At what pressure is the density of TiSi (Cmmm) equal to 4.69 g/cm³, within 0.01 g/cm³? We settle this with PBEsol calculations in VASP. Keep in mind that the runs are limited to 0, 2.5, 5 and 7.5 GPa.

We start at 0 GPa and get 4.47 g/cm³. So far the result is too low. We know that pressure raises the density. That points us to 5 GPa, and this run gives 4.62 g/cm³. The last two runs, joined by a straight line, point to roughly 7.3 GPa. We take 7.5 GPa, the nearest option, which gives 4.69 g/cm³. That is within the tolerance, so the search ends here after three runs.

The table below lists all the runs described above, in the order they were made.

```
pressure (GPa)  density (g/cm³)
0                          4.47
5                          4.62
7.5                        4.69
```